Which of 11 crystals that contain carbon has a bulk modulus of 97.0 GPa, within 10.0 GPa? The bulk modulus is calculated for one candidate at a time with PBEsol in SIESTA. For each candidate, the formation energy from earlier calculations is given in the table below.

| candidate | structure | formation energy (eV/atom) |
|---|---|---|
| Lu3TlC | Pm-3m | -0.565 |
| V4C3N | Pm-3m | -0.781 |
| LiZnC12 | P6/mmm | 0.205 |
| SiC | zinc blende | -0.260 |
| ScHg3C | Pm-3m | 0.538 |
| Si4GeC3 | P-43m | 0.208 |
| NbVC2 | P4/mmm | -0.538 |
| TaC | rock salt | -0.731 |
| ScAg3C | Pm-3m | 0.560 |
| Ge7C | P-43m | 0.312 |
| GeC | zinc blende | 0.422 |

For crystals that contain carbon, earlier results indicate that the bulk modulus is mostly lower when the formation energy is higher. The search makes use of this.

1. The first candidate is Ge7C, with a bulk modulus of 75.0 GPa.
2. Because this is too low, the search moves to LiZnC12, a crystal with a lower formation energy of 0.205 eV/atom. Its result is 101.7 GPa.

The search thus ends with this crystal, which meets the target within the tolerance.